Finding the pressure that gives PdPtSi2 (Pmn2_1) a chosen mean nearest-neighbour distance

At which pressure does the mean nearest-neighbour distance of PdPtSi2 (Pmn2_1) come to 2.411 Å, within 0.002 Å? This is answered with r2SCAN in VASP 6.6.1. The calculations cover only the settings 0, 3, 6 and 12 GPa.

The search starts at 0 GPa. This gives 2.428 Å. So far the value is too high. It is known that pressure usually brings the atoms closer together. The search therefore moves to 3 GPa, which gives 2.422 Å. A straight line through the last two points crosses the target at about 8.5 GPa. The run at 6 GPa, the nearest setting, gives 2.416 Å. The last step went the right way, but not far enough. The next run is at 12 GPa, further on. It gives 2.404 Å. No setting meets the target of 2.411 Å. It lies between the results for 6 GPa and 12 GPa, which are neighbours. Both miss the tolerance. The nearest result is 2.416 Å, from 6 GPa. Linear interpolation puts the target at about 8.5 GPa.